Biaxial strain in the (001) plane as a control parameter for the density of Ti3Ag (Cu3Au type)

The aim was to identify the biaxial strain in the (001) plane at which Ti3Ag (Cu3Au type) has a density of 6.056 g/cm³, within 0.006 g/cm³. To this end, PBE calculations were carried out with VASP. The search is limited to the values -1, 0, +1 and +2 %, at which calculations can be performed.

The first calculation, performed at 0 %, yielded 6.092 g/cm³. The value obtained so far was too high. Since stretching a crystal usually lowers its density, the search moved to +2 %, which gave 6.020 g/cm³. A linear estimate based on the last two results places the target near +1.0 %. The closest available setting is +1 %, at which 6.054 g/cm³ was obtained. The deviation from the target of 6.056 g/cm³ is smaller than the tolerance, and the search was stopped at this point.